Finding the biaxial strain in the (0001) plane that gives Ba2N (R-3m) a desired maximum zone-centre phonon frequency without LO shift

At which biaxial strain in the (0001) plane does the maximum zone-centre phonon frequency without LO shift of Ba2N (R-3m) come to 311.76 cm⁻¹, within 0.70 cm⁻¹? We settle this by calculations with optB88-vdW in SIESTA. Calculations are available only at the following settings: 0, +1, +2 and +3 %.

The first run, at 0 %, gives 315.82 cm⁻¹.

Starting at the limit of the range, the first run gave too high a value. The remaining settings all lie on one side of it. Of these, +1 % comes next. Its run gives 312.06 cm⁻¹.

This is close enough to 311.76 cm⁻¹ to end the search, which took two runs in total.